## Finding a target maximum zone-centre phonon frequency without LO shift within crystals of three elements

Which of 12 crystals of three elements has a maximum zone-centre phonon frequency without LO shift of 154.15 cm⁻¹, within 30.00 cm⁻¹? Candidates are calculated one by one with PBEsol in Quantum ESPRESSO.

Candidates with their known mean atomic mass:

```
candidate          mean atomic mass (u)
In2Si2O7 (C2/m)                      36
Al3P2N (P3m1)                        26
Pb2TeSe (R3m)                       155
V2CO (R-3m)                          32
K2MoO4 (spinel)                      34
MgHfO3 (R32)                         50
ZnCdSe2 (R3m)                        84
Sc2TeS2 (Immm)                       56
SrAg2S2 (P-3m1)                      73
MgBeO2 (P3m1)                        16
ScAsO4 (I4_1/amd)                    31
NiRuSi2 (P2_1)                       54
```

The choice rests on earlier results for crystals of three elements. There, the maximum zone-centre phonon frequency without LO shift is mostly lower where the mean atomic mass is higher. A first run on SrAg2S2 returns a maximum zone-centre phonon frequency without LO shift of 259.61 cm⁻¹. Above target, so ZnCdSe2 is chosen for its higher mean atomic mass of 84 u. It yields 210.69 cm⁻¹. Too high. A crystal with a higher mean atomic mass comes next: Pb2TeSe, at 155 u. It gives 151.33 cm⁻¹. The search ends here, after three runs. This crystal is the one sought.